The aim is a mean nearest-neighbour distance of 1.6758 Å for Mg2FeH6 (Fm-3m), with a tolerance of 0.0020 Å. The required pressure is located by a series of LDA calculations in ABINIT. The settings considered here are restricted to 0, 5, 10 and 20 GPa.

A first calculation at 0 GPa gives 1.6904 Å.

It is known that pressure usually brings the atoms closer together. With the current value too high, the calculation was therefore repeated at 5 GPa, which yielded 1.6765 Å.

With this value, the target of 1.6758 Å is met within the tolerance, so the search was ended after two runs.